### Determination of the strain along [010] under uniaxial stress that gives AuTe2I (Pmma) a specified volume per atom

Calculations with r2SCAN in VASP are used to find the strain along [010] under uniaxial stress at which the volume per atom of AuTe2I (Pmma) comes to 31.699 Å³, to within 0.020 Å³. Calculations are available only at -2.4, -1.6, -0.8 and 0 %.

At -2.4 %, the starting point, the calculation gives 31.660 Å³. The value obtained so far is too low. Since stretching a crystal usually gives it more volume, the next setting is -0.8 %, which gives 31.831 Å³.

Since the runs at -2.4 % and -0.8 % bracket the target, a setting between them is taken next. At -1.6 % the value is 31.746 Å³. Although 31.699 Å³ lies between the results for -2.4 % and -1.6 %, which are adjacent among the available settings, both results lie outside the tolerance. The best available setting is therefore -2.4 %, with 31.660 Å³. Linear interpolation between the two gives approximately -2.04 % as the point where the target would be met.